Finding a crystal with a chosen shear modulus among crystals with the zinc-blende structure

Among 10 crystals with the zinc-blende structure, one with a shear modulus of 16.3 GPa (tolerance 3.0 GPa) is sought. Candidates are calculated one after the other with PBE+D3(BJ) in VASP. The table below gives the mean nearest-neighbour distance of the candidates, as obtained in earlier calculations.

| candidate | mean nearest-neighbour distance (Å) |
|---|---|
| GaAs | 2.46 |
| GaN | 1.96 |
| CdO | 2.22 |
| AlSb | 2.67 |
| ZnSe | 2.45 |
| InSb | 2.83 |
| GaSb | 2.66 |
| ZnTe | 2.64 |
| BP | 1.95 |
| GaP | 2.36 |

For crystals with the zinc-blende structure, previous results indicate that the shear modulus is mostly lower where the mean nearest-neighbour distance is larger. This trend is used to choose candidates. A first calculation, for ZnSe, yields 27.3 GPa. To bring the value down, we go to a larger mean nearest-neighbour distance. The candidate GaAs, at 2.46 Å, gives 42.4 GPa. The result for GaAs moved away from the target, against the rule of thumb. The mean nearest-neighbour distance is evidently not all that counts, and the search continues. Since the value is too high, the next candidate is ZnTe, with a larger mean nearest-neighbour distance of 2.64 Å. Its result is 23.0 GPa. Following a straight line through the last two results, the target should lie near a mean nearest-neighbour distance of 2.70 Å. The closest remaining candidate, AlSb at 2.67 Å, gives 29.3 GPa. This does not follow the rule of thumb: AlSb takes the result away from the target. Other factors besides the mean nearest-neighbour distance play a part, and the search goes on. To bring the value down, we go to a larger mean nearest-neighbour distance. The candidate InSb, at 2.83 Å, gives 19.3 GPa. The search is complete after five runs, with this crystal as the result.